This section looks for the thickness of a film with (100) faces at which RbGeCl3 (P2_1/m) has an ionisation energy of 6.46 eV. A deviation of 0.01 eV is allowed. The calculations use HSE06@PBE in GPAW 26.7.0. A relaxation with PBEsol was done first. The calculations here use the resulting structures. Results can be computed for 5.5, 10.9, 16.4 and 21.9 Å, but not for any other setting.

The first run, at 5.5 Å, gives 7.01 eV. A value above the target at the end of the range leaves only one direction open. The run with 16.4 Å comes next and gives 6.46 eV. The target of 6.46 eV is met within the tolerance. The search took two runs.